Our question: which of 10 crystals of 5 elements has a band gap of 2.6 eV, within 0.1 eV? We calculate the band gap for one candidate at a time, with PBE0@PBE in GPAW. A note on structures. These were relaxed with PBE+D3(BJ) before the calculations here.

The mean atomic mass needs no new calculation. Here are the known values for all candidates.

| candidate | structure | mean atomic mass (u) |
|---|---|---|
| AlGa2In3Se3S3 | Cm | 70 |
| Al5GaIn6Se6S6 | P31m | 65 |
| Sb4TeSeS2I4 | Pm | 105 |
| Al2GaIn3Se3S3 | Cm | 67 |
| Al2GaIn3Se4S2 | Cm | 71 |
| Ga3In9TeSe6S5 | P31m | 84 |
| AlGa2In3Se4S2 | Cm | 74 |
| Bi2Sb2Te4SeS | Cm | 128 |
| Bi2Sb2Te2Se3S | Pm | 119 |
| Bi2Sb2TeSe4S | Pm | 114 |

We can use a trend seen in crystals of 5 elements. Those with a higher mean atomic mass mostly have a smaller band gap. First up: Bi2Sb2TeSe4S. We get a band gap of 1.1 eV. With the result below the target, the search moved to Al5GaIn6Se6S6, whose mean atomic mass is lower at 65 u, and obtained 2.6 eV. That is our crystal. In total we made two runs.